## Target band gap among crystals that contain oxygen

I look among 11 crystals that contain oxygen for one with a band gap of 5.20 eV within 0.20 eV, calculating each candidate in turn with r2SCAN+rVV10 in VASP.

From earlier calculations, I already have the mean nearest-neighbour distance for every candidate:

| candidate | structure | mean nearest-neighbour distance (Å) |
|---|---|---|
| Li2NbSbO6 | R-3 | 1.96 |
| GeO | P4/nmm | 2.05 |
| Li2O | Pn-3m | 1.79 |
| MnBiO3 | R3 | 2.01 |
| CdSn5O6 | Cm | 2.17 |
| HfSiGeO6 | P2 | 1.69 |
| MgGa2O4 | I4/mmm | 1.80 |
| NaReO4 | I4_1/amd | 1.83 |
| SrSnBr2O2 | P4mm | 2.51 |
| MgH2O2 | P-3m1 | 1.19 |
| Al2PbB2O7 | R32 | 1.55 |

Earlier results for crystals that contain oxygen show that those with a larger mean nearest-neighbour distance mostly have a smaller band gap. I used this to choose among the candidates.

GeO comes first, and its band gap is 1.01 eV. Since the value is below the target, I choose Al2PbB2O7, whose mean nearest-neighbour distance is smaller at 1.55 Å. Its result is 5.01 eV. With this result, the search is complete. This is the crystal I was after.